The question is which of 16 films that contain tungsten has a surface energy of 1.97 J/m², within 0.06 J/m². We calculate the surface energy for one candidate at a time, with PET-OMat-S in UPET 0.3.1. Previous calculations provide the mean nearest-neighbour distance of all candidates, and we summarise them in the table that follows.

| candidate | crystal structure | film | mean nearest-neighbour distance (Å) |
|---|---|---|---|
| ZnWO4(001) | P2/c | 9.9 Å | 1.88 |
| TiWCN(11-20) | P3m1 | 8.7 Å | 2.09 |
| NiW(110) | P4/mmm | 3.7 Å | 2.47 |
| W3Mo2(010) | Fmmm | 8.9 Å | 2.67 |
| TiAl2W3C2(11-20) | P3m1 | 7.5 Å | 2.22 |
| WMoC2(10-10) | P-3m1 | 10.1 Å | 2.15 |
| NbWSi2C4(11-20) | P3m1 | 4.7 Å | 1.90 |
| WMoSi2Ge2(100) | C2/m | 4.0 Å | 2.55 |
| Ta2WMo2(010) | Fmmm | 9.1 Å | 2.71 |
| W3Si5Ge(010) | Fmm2 | 20.7 Å | 2.58 |
| WSiC2(11-20) | P6_3mc | 4.6 Å | 1.88 |
| W5Mo2(110) | C2/m | 4.3 Å | 2.50 |
| ReW3(0001) | R-3m | 3.6 Å | 2.46 |
| TaW2Mo2(100) | C2/m | 12.9 Å | 2.67 |
| Zr3RuW2Si3(010) | Amm2 | 6.1 Å | 2.58 |
| CoWP(010) | Pnma | 3.8 Å | 2.31 |

Previous results for films that contain tungsten suggest a rule we can use here: a larger mean nearest-neighbour distance mostly comes with a higher surface energy. We pick candidates accordingly.

1. Run 1: Zr3RuW2Si3(010), which gives 2.47 J/m².
2. We are above the target and go to a smaller mean nearest-neighbour distance: the calculation for CoWP(010), with a mean nearest-neighbour distance of 2.31 Å, yields 2.25 J/m².
3. A straight line through the last two results puts the target at a mean nearest-neighbour distance of about 1.97 Å. Of the remaining candidates, NbWSi2C4(11-20) (1.90 Å) comes nearest. It gives 1.93 J/m².

Hence this crystal is the one we set out to find, and the search ends.